Goal: among 14 crystals that contain nitrogen, find one with a formation energy of -0.28 eV/atom, within 0.07 eV/atom. Formation energy is calculated one candidate at a time with PBE in VASP 6.6.1.

For each candidate, volume per atom is already known from earlier calculations:

| candidate | structure | volume per atom (Å³) |
|---|---|---|
| Ti4Al2CN | P-3m1 | 13.617 |
| AlIn2N3 | P-3m1 | 11.489 |
| HgSiSbN | P3m1 | 22.269 |
| Nb3CrN4 | R-3m | 10.310 |
| HfTi2N3 | P2_1/m | 10.364 |
| Sc6GaIn2N9 | P-31m | 11.689 |
| RbNbN2 | R-3m | 14.789 |
| Ta2Nb4CN2 | C2 | 13.687 |
| TaNbN | P4/nmm | 13.247 |
| Hf3Ti5N8 | Pmmm | 10.507 |
| Hf8C5N | C222 | 14.104 |
| Ga2Sb2AsN3 | Cm | 20.107 |
| Al3B5As4N4 | Cm | 14.279 |
| Ge2SiN4 | I-42d | 11.129 |

Among crystals that contain nitrogen, earlier results link a larger volume per atom to a higher formation energy in most cases. The search uses this to pick the next candidate. Run 1, AlIn2N3: -0.08 eV/atom. Result too high. Next candidate HfTi2N3, volume per atom 10.364 Å³, smaller than before. Result -1.73 eV/atom. Line through the last two results: volume per atom ≈ 11.353 Å³. Nearest candidate left is Ge2SiN4 at 11.129 Å³. It gives -0.32 eV/atom. This crystal is the one the search was looking for.